Our task is to find the biaxial strain in the (001) plane that brings the minimum direct gap of KY2CuS4 (Cmcm) to 1.07 eV, within 0.01 eV. Each trial is a calculation with PBEsol, run in the unnamed code. Runs can only be made at -1, -0.5, 0, +0.5 and +1 %.

The search begins at 0 %, and this run gives 1.01 eV. This falls short of the target. A single run cannot tell us which way to move, so we add a run at −1 %. It gives 0.94 eV. Drawing a straight line through the last two results, we expect the target near +0.86 %. We run at +1 %, the closest setting available, and obtain 1.07 eV. That is close enough to 1.07 eV, and we can stop here.